Using VASP with r2SCAN+rVV10, we search for the biaxial strain in the (0001) plane that gives C (P6_3/mmc) a mean nearest-neighbour distance of 1.4609 Å, accepting any result within 0.0020 Å of this value. Only the settings 0, +1, +2 and +3 % are admissible in the runs, which means that the search proceeds over these values alone.

At 0 %, the starting point of the search, the result is 1.4189 Å.
As the current result is too low and stretching a crystal usually moves its atoms apart, the search continues on the side this indicates, with +2 %. That run gives 1.4473 Å.
A straight line through the last two runs reaches the target at about +3.0 %. The nearest available setting is +3 %, and there the calculation gives 1.4614 Å.
The target of 1.4609 Å is thus met within the tolerance, which concludes the search.